The aim is to find, among 11 crystals with the zinc-blende structure, a crystal whose band gap equals 1.72 eV to within 0.09 eV. Candidates are evaluated successively by rSCAN calculations with GPAW 26.7.0. The crystal structures were relaxed beforehand with PBEsol. For every candidate, the mean atomic mass is available beforehand and is summarized in the table.

| candidate | mean atomic mass (u) |
|---|---|
| MgO | 20 |
| ZnO | 41 |
| CuO | 40 |
| SnC | 65 |
| NiO | 37 |
| CdSe | 96 |
| HgSe | 140 |
| BP | 21 |
| GaN | 42 |
| AlP | 29 |
| CdTe | 120 |

As earlier results for crystals with the zinc-blende structure show, candidates whose mean atomic mass is higher usually have a band gap that is smaller. The search is steered by this trend. Calculation of the band gap of NiO, the first candidate, gives 0.00 eV. This result is too low, so a crystal with a lower mean atomic mass is chosen next: MgO, with a mean atomic mass of 20 u. It gives 4.30 eV. A straight line through the last two results places the target at a mean atomic mass of about 30 u. Among the remaining candidates, AlP (29 u) comes closest and gives 1.92 eV. The search thus closes without a result. Within the framework of the guiding rule, the results indicate that the wanted crystal should have a mean atomic mass from 29 u to 37 u, a range that contains none of the untried candidates. The closest result, obtained for AlP, was 1.92 eV.